I looked for the strain along [11-20] under uniaxial stress at which TiPdGe (P-62m) has a mean nearest-neighbour distance of 2.5832 Å, within 0.0010 Å. The runs used CHGNet 0.3.0 in the chgnet package. The calculations can only be done at -3, -2, -1 and 0 %, so those are the values to pick from.

The first run, at 0 %, gave 2.5922 Å.

So far the value is too high. Since stretching a crystal usually moves its atoms apart, the next setting should be -1 %. It gives 2.5835 Å. This lies within the tolerance of the target. The search took two runs.